The task is to find the biaxial strain in the (110) plane at which the in-plane stress of Ce2SiSnO8 (I-4m2) reaches -3.643 GPa, within 0.300 GPa. We answer this with SevenNet-0 calculations in SevenNet 0.13.0. Only the settings -2, -1, +1 and +2 % can be used for runs.

The search begins with a run at +2 %, which gives 3.408 GPa. The next run uses -1 %. It was chosen because the value so far is too high and because more stretching needs more tensile stress. The result is -1.760 GPa. From a straight line through the last two points, the target should lie near -2.1 %. The nearest setting we can use is -2 %, and it gives -3.563 GPa. With that, the target is reached within the tolerance and the workflow stops.